Which of 12 crystals that contain cobalt has a volume per atom of 10.1 Å³, within 0.3 Å³? To answer this, PBE+U calculations in VASP 6.6.1 were run for one candidate at a time.

The table below gives the known mean atomic mass of every candidate.

<table>
<tr><th>candidate</th><th>structure</th><th>mean atomic mass (u)</th></tr>
<tr><td>CsCoGeO4</td><td>Pna2_1</td><td>46.92</td></tr>
<tr><td>Sr2Tl2CoO6</td><td>Cmce</td><td>67.18</td></tr>
<tr><td>Na3Li2CoO4</td><td>Pmn2_1</td><td>20.58</td></tr>
<tr><td>NaLa4CoO8</td><td>Cmmm</td><td>54.68</td></tr>
<tr><td>Cr3CoAg3O8</td><td>C2/m</td><td>44.43</td></tr>
<tr><td>Ba2Co2NiO6</td><td>R-3m</td><td>49.75</td></tr>
<tr><td>MgCr8Co3O16</td><td>P-4m2</td><td>31.18</td></tr>
<tr><td>Rb4Co2O5</td><td>C2/c</td><td>49.07</td></tr>
<tr><td>Li2Co5Si4O14</td><td>P-1</td><td>25.79</td></tr>
<tr><td>Co3SnP4O16</td><td>Pm</td><td>28.14</td></tr>
<tr><td>NaLaCo6O8</td><td>Pm-3</td><td>40.22</td></tr>
<tr><td>Mg3CoSi2O8</td><td>Imma</td><td>22.57</td></tr>
</table>

The search drew on earlier results for crystals that contain cobalt, in which a higher mean atomic mass mostly coincided with a larger volume per atom.

The first candidate was Sr2Tl2CoO6, with a calculated volume per atom of 15.1 Å³. Since the value exceeded the target, Cr3CoAg3O8 was chosen for its lower mean atomic mass of 44.43 u. Its result was 12.9 Å³. Too high. A lower mean atomic mass was sought, and Co3SnP4O16, at 28.14 u, gave 12.0 Å³. The result lay above the target. The next candidate, Mg3CoSi2O8, had a lower mean atomic mass (22.57 u) and gave 9.9 Å³. The search ended with Mg3CoSi2O8, which gave 9.9 Å³ and met the target.